Which of 8 crystals of space group Ibam that contain oxygen has a band gap on the k-point mesh of 1.0 eV, within 0.1 eV? The band gap on the k-point mesh is calculated for one candidate at a time with r2SCAN in VASP. Structural relaxation was not part of these runs. It had been done before, with PBE+U. Zero stands for any gap under 0.1 eV. The following table lists the candidates with their mean atomic mass, which is known beforehand.

\begin{tabular}{lr}
\hline
candidate & mean atomic mass (u) \\
\hline
Cs2MnO2 & 70.6 \\
K2MnO2 & 33.0 \\
Rb2Li3FeO4 & 31.2 \\
Cs2FeO2 & 70.7 \\
Cs2FeAg3O4 & 70.9 \\
Cs2FeCu3O4 & 57.6 \\
Rb2Li3CoO4 & 31.5 \\
Cs2Li3MnO4 & 40.6 \\
\hline
\end{tabular}

The choice of candidates is guided by a trend seen in earlier results for crystals of space group Ibam that contain oxygen: where the mean atomic mass is higher, the band gap on the k-point mesh is mostly smaller. Starting with Cs2Li3MnO4, the calculated band gap on the k-point mesh is 1.5 eV. The value is too high, so the search turns to a higher mean atomic mass: Cs2MnO2, at 70.6 u, gives 1.0 eV. That is within the tolerance, so this is the crystal the search was meant to find.